## The strain normal to the plane of Pt2SnS6 (P-31m) as the biaxial strain in the (0001) plane is varied

The task is to find the biaxial strain in the (0001) plane at which Pt2SnS6 (P-31m) has a strain normal to the plane of −1.44 %, to within 0.30 %, using calculations with rev-vdW-DF2 in CP2K 2026.2. For this task, the runs have been set up at -2, -1, +1 and +2 % and at no other settings.

Our first run is at −1 %, and it comes out at 1.39 %.

Since the value is too high and a crystal that is stretched in a plane usually gets thinner across it, there is no need to test settings on the other side. The next run, at +1 %, produces −1.40 %.

This meets the target of −1.44 % within the tolerance, and the search is complete.